# Target electron affinity among films that contain selenium

Using PBE in VASP, we look through 10 films that contain selenium one by one for an electron affinity of 5.21 eV, within 0.07 eV. Earlier calculations give the following band gaps for the candidates.

| candidate | crystal structure | film | band gap (eV) |
|---|---|---|---|
| SrSnSe2(11-20) | R-3m | 4.4 Å | 2.06 |
| LuYSe2F2(11-20) | R-3m | 8.1 Å | 2.27 |
| Pb2SeS(110) | P4mm | 15.3 Å | 0.80 |
| Si5Se2O8(001) | – | 9 Å, Se at the surface | 2.43 |
| KGdSeO(11-20) | R3m | 7.7 Å | 1.93 |
| GaInSe3(11-20) | R3c | 13.6 Å | 0.58 |
| Zn5Se4S(11-20) | R3m | 8.0 Å | 1.94 |
| Mg3HgSeS3(11-20) | P3m1 | 10.3 Å | 1.84 |
| Cd5Te2Se2S(11-20) | R3m | 4.5 Å | 1.95 |
| ZnCdSeS(11-20) | R3m | 8.2 Å | 1.71 |

For films that contain selenium, previous results suggest that the electron affinity is usually smaller when the band gap is larger. This steers the search.

Starting with Mg3HgSeS3(11-20), the result is 4.03 eV. Since the value is too low, a crystal with a smaller band gap comes next. That is Pb2SeS(110), at 0.80 eV, and it yields 3.71 eV. The result for Pb2SeS(110) has moved away from the target, against the rule of thumb, so the band gap is clearly not all that counts. The search continues. Since the value is too low, a crystal with a smaller band gap comes next. That is GaInSe3(11-20), at 0.58 eV, and it yields 5.25 eV. The calculation for GaInSe3(11-20) gives 5.25 eV, which meets the target, so the search ends here after three runs.